A target maximum zone-centre phonon frequency without LO shift among crystals of space group R3m

Out of 11 crystals of space group R3m, we want the one with a maximum zone-centre phonon frequency without LO shift of 416.67 cm⁻¹, within 20.00 cm⁻¹. Candidates are calculated in turn with PET-OMat-S, using UPET.

The table shows the bulk modulus of every candidate, taken from earlier calculations.

| candidate | bulk modulus (GPa) |
|---|---|
| In8SbAs2P5 | 50.96 |
| Al3Ga2As4P | 66.67 |
| Y3Sc3AlN7 | 174.37 |
| AlGa6As4P3 | 66.47 |
| Cd5Hg2S7 | 52.17 |
| Ti3VWC5 | 269.35 |
| Co3Sn2SeS | 97.34 |
| GeSnTeS | 30.12 |
| Zn3Cd2Te2S3 | 47.77 |
| Al4AsP2N | 85.92 |
| TiAl2Co | 104.53 |

The choice follows a trend seen for crystals of space group R3m. Earlier results show that a higher bulk modulus mostly comes with a higher maximum zone-centre phonon frequency without LO shift. For Zn3Cd2Te2S3, the first candidate, the maximum zone-centre phonon frequency without LO shift is 304.89 cm⁻¹. That is too low, so the next pick has a higher bulk modulus: Al4AsP2N, at 85.92 GPa. It gives 666.82 cm⁻¹. A straight line through the last two results puts the target at a bulk modulus of about 59.55 GPa. The nearest remaining candidate is AlGa6As4P3, at 66.47 GPa, and it gives 367.86 cm⁻¹. Drawing a line through the last two points, the target sits near a bulk modulus of 69.65 GPa. Al3Ga2As4P comes closest with 66.67 GPa and gives 421.70 cm⁻¹. That matches the target 416.67 cm⁻¹ within the tolerance, so this is the crystal we wanted.